Task: among 10 crystals that contain silicon, find one whose effective hole mass is 2.601 mₑ, within 0.030 mₑ. Candidates are computed one after another. We use TASK in GPAW 26.7.0. A separate relaxation with HSE06 gave the crystal structures. The table gives the band gap for each candidate. These values come from earlier calculations.

```
candidate,band gap (eV)
CdCuAgSiTe4 (I-4),1.126
MgMnCu4Si2S8 (Pm),2.210
ZrSiGeSnO8 (I-4m2),4.688
SiGe (P-6m2),1.004
MgCuAgSiS4 (I-4),2.914
CaAu2SiS4 (I222),2.698
SrAu2SiS4 (I222),2.486
Au2SiPbS4 (I222),2.688
SiC (zinc blende),1.974
CdSiP2 (I-42d),2.112
```

For crystals that contain silicon, band gaps and effective hole masses mostly rise together in earlier results. So a larger band gap points to a larger effective hole mass. The choice follows this rule.

The first calculation is for CaAu2SiS4. It yields 0.665 mₑ. Too low. The next candidate needs a larger band gap. We take ZrSiGeSnO8, at 4.688 eV. The result is 2.597 mₑ. That is the crystal we wanted. The search took two runs.